To find the share of Hf replaced by Zr at which HfN (rock salt) had a density of 9.56 g/cm³, within 0.30 g/cm³, a series of PBEsol calculations was run in VASP. Runs could be performed only at 0, 33.3, 66.7 and 100 %.

The first run, at 0 %, gave 14.13 g/cm³. At the outermost setting the value was too high. This left the settings on one side only, and of these 33.3 % was taken next. It gave 11.81 g/cm³. Drawing a straight line through the last two results placed the target near 66 %. The closest setting available was 66.7 %, and it gave 9.57 g/cm³. The search was therefore finished, having reached 9.56 g/cm³ within the tolerance.